# Searching crystals that contain sulfur for a target band gap

The aim is to find, among 11 crystals that contain sulfur, one with a band gap of 3.73 eV to within 0.10 eV. Each candidate was calculated in turn with PBE0@PBE in GPAW. Relaxation of the structures had been done with PBEsol ahead of these runs.

For all candidates the mean atomic mass is already available:

\begin{tabular}{lr}
\hline
candidate & mean atomic mass (u) \\
\hline
ZnCd2S3 (Cmc2\_1) & 64.4 \\
Cd8Te3Se4S (R3m) & 101.9 \\
Al2GaInS6 (R3) & 43.1 \\
Zn3CdS4 (Pm) & 54.6 \\
Na5InS4 (P2\_1/m) & 35.8 \\
NaNbS2 (P6\_3/mmc) & 45.0 \\
Be3HgSeS3 (P3m1) & 50.3 \\
MgS (rock salt) & 28.2 \\
Mg3Se2S (Imm2) & 43.8 \\
SiGeSn2Se4S4 (C2) & 65.2 \\
Ge2TeS (Cm) & 76.2 \\
\hline
\end{tabular}

Going by earlier results for crystals that contain sulfur, candidates with a higher mean atomic mass should mostly have a smaller band gap, so the choice is made on that basis.

1. The first candidate is Mg3Se2S, with a band gap of 4.38 eV.
2. The value is too high, so the next candidate, Zn3CdS4, has a higher mean atomic mass (54.6 u). It yields 3.70 eV.

So Zn3CdS4 is the answer, at 3.70 eV, found in two runs.